At which pressure does the lattice parameter a of ZnS (R3m) come to 3.753 Å, within 0.008 Å? Calculations with PBE+D3(BJ) in CP2K 2026.2 answer this. Calculations can be run only at the following settings: 0, 3, 6 and 12 GPa.

We start at 6 GPa, which gives 3.717 Å. With the result too low, the choice of the next setting follows from the fact that pressure usually shortens the lattice parameters. Running 3 GPa gives 3.757 Å. The value falls within the tolerance of the target, which completes the search in two runs.